The strain along [010] under uniaxial stress at which the density of TaW (Cmmm) reaches 18.00 g/cm³, within 0.01 g/cm³, is sought by calculations with MACE-MPA-0 in MACE 0.3.16. Calculations are available for -4.5, -3, -1.5 and 0 % only.

The first calculation, at −1.5 %, results in 17.90 g/cm³. The result is too low, and stretching a crystal usually lowers its density. The next setting is therefore −4.5 %, for which 18.00 g/cm³ is obtained. With this, the tolerance is satisfied. In total, two runs were made.